**Strain along [0001] under uniaxial stress required for a target density in Ta2W4Mo (R-3m)**

To find at which strain along [0001] under uniaxial stress the density of Ta2W4Mo (R-3m) comes to 16.898 g/cm³, within 0.010 g/cm³, we ran calculations with PET-OMat-S in UPET. Runs are possible at -2.4, -1.2, 0, +1.2 and +2.4 % and at no other setting.

The search begins at 0 %. The result is 17.036 g/cm³. The value so far is too high. Since stretching a crystal usually lowers its density, the next run moves to +2.4 %, which gives 16.900 g/cm³. That result is close enough to 16.898 g/cm³, and the search stops.